Let's search 11 crystals that contain titanium for one whose volume per atom comes to 13.8 Å³, within 0.3 Å³, calculating one candidate at a time with MACE-MPA-0 in MACE 0.3.16. The table gives the mean atomic mass for all the candidates, known beforehand.

```
candidate	structure	mean atomic mass (u)
Zr3TiAl3Ga	Pm	59
KYTiO4	P4/nmm	34
TiCrCuS4	Ima2	42
Ti5Cu3	P4/mmm	54
HfTiGe2O8	C222	42
Ti2TaNbO8	C222	41
ZrTiSn2O6	R3m	47
TiNb3	Fm-3m	82
TiVO4	P-42_1m	27
Sr2TiRuO6	P4/mmm	42
Zr2TiGeO8	Cmm2	36
```

We can lean on earlier results here. For crystals that contain titanium, a higher mean atomic mass mostly comes with a larger volume per atom.

The search opens with TiNb3, with a volume per atom of 18.0 Å³. That is too high, so a crystal with a lower mean atomic mass comes next: Zr3TiAl3Ga, with a mean atomic mass of 59 u. It gives 18.4 Å³. Here the rule of thumb fails, since Zr3TiAl3Ga ends up further from the target, so something besides the mean atomic mass plays a part. To lower the result, the search moves to a lower mean atomic mass: KYTiO4, with 34 u, gives 13.9 Å³. So the search is over, since this crystal is the one being looked for.